### Locating a crystal with a given minimum direct gap among crystals of space group R-3c

Using PBE in SIESTA, we calculate the minimum direct gap of 10 crystals of space group R-3c one at a time until one comes to 3.4 eV, within 0.1 eV. The formation energy of each candidate is known from earlier calculations and is listed below.

```
candidate  formation energy (eV/atom)
Sc2O3                          −3.615
GaBiO3                         −1.431
Ca4PtO6                        −2.459
Ba4PtO6                        −2.292
Sr4PtO6                        −2.406
PtPb4O6                        −0.922
NaNO3                          −1.020
LiNbO3                         −2.707
YScO3                          −3.465
LuScO3                         −3.446
```

Among crystals of space group R-3c, a higher formation energy has mostly gone together with a smaller minimum direct gap in earlier results, and we use this to choose. Our first choice is LuScO3. Its minimum direct gap is 3.0 eV. The value is below the target, so we turn to a crystal with a lower formation energy. For Sc2O3, at −3.615 eV/atom, the result is 4.2 eV. A straight line through the last two results puts the target at a formation energy of about −3.502 eV/atom. Of the candidates left, YScO3 comes nearest (−3.465 eV/atom), and it gives 3.4 eV. Since the result lies within the tolerance, this is the crystal sought and no further candidates need checking.